For SrHfO3 (cubic perovskite), we searched for the strain along [110] under uniaxial stress that brings the transverse strain to 0.41 %, allowing a deviation of 0.04 %, using PBE as implemented in Quantum ESPRESSO. Runs are available at -1.6, -0.8, +0.8 and +1.6 % and at no other settings.

A first run at +0.8 % returns -0.21 %.
The value so far is too low. Since a crystal that is stretched in one direction usually shrinks across it, the next run moved to -0.8 %, which gave 0.22 %.
A straight line through the last two runs reaches the target at about -1.51 %. The nearest available setting is -1.6 %, which gives 0.43 %.
The result falls within the tolerance, so this setting is the one we keep.